### Search over biaxial strain in the (100) plane for a target density in Ru2SnPb3O9 (P4/mmm)

At what biaxial strain in the (100) plane does the density of Ru2SnPb3O9 (P4/mmm) come to 9.32 g/cm³, within 0.02 g/cm³? To answer this, we ran calculations with PET-OMat-S in UPET 0.3.1 at a sequence of settings. Our runs are restricted to -2, -1, 0, +1 and +2 %, which means any answer must come from among these points.

The first run, at 0 %, gave 9.14 g/cm³. The value obtained so far was too low, and since stretching a crystal usually lowers its density, the search moved to −2 %, which gave 9.32 g/cm³. Since this is within the tolerance, the search was complete.